Biaxial strain in the (001) plane and the mean nearest-neighbour distance of Al3Ga3SbAs5 (Cm)

We seek the biaxial strain in the (001) plane at which Al3Ga3SbAs5 (Cm) has a mean nearest-neighbour distance of 2.4745 Å, within 0.0010 Å. The answer comes from MACE-MPA-0+D3(BJ) calculations in MACE 0.3.16. We can compute results at -1, 0, +1 and +2 %, and at no other setting.

We start at 0 %. The result is 2.4649 Å. A value that is too low calls for a change of setting. Since stretching a crystal usually moves its atoms apart, the change went toward +1 %. This gave 2.4743 Å. The value falls within the tolerance. The search took two runs in all.